## Adjustment of strain along [0001] under uniaxial stress for a prescribed density of Si7GeC8 (P3m1)

The strain along [0001] under uniaxial stress at which the density of Si7GeC8 (P3m1) comes to 3.600 g/cm³, within 0.004 g/cm³, is sought. Calculations were performed with PBEsol in VASP. No settings other than -1, 0, +1 and +2 % were considered in the calculations.

A first run is made at +1 %. It gives 3.569 g/cm³.
The next run used -1 %, which gave 3.627 g/cm³. This setting was chosen on the side indicated by physics, since stretching a crystal usually lowers its density and the preceding value was too low.
By a linear estimate from the last two runs, the target lies at about -0.1 %. The run is made at the nearest available setting, 0 %, and gives 3.598 g/cm³.
The target 3.600 g/cm³ is thereby reached within the tolerance, and no further runs were made.